Which biaxial strain in the (0001) plane gives Mn2P2Se3S3 (R3) a density of 3.814 g/cm³, to within 0.008 g/cm³? Runs with rev-vdW-DF2 in VASP settle the question. You can run the calculation only at 0, +1, +2 and +3 %.

At 0 %, the first calculation yields 3.925 g/cm³. So far the result is too high. We know that stretching a crystal usually lowers its density. This tells us which side to search, and the next run uses +2 %, which gives 3.815 g/cm³. With this result the search is complete.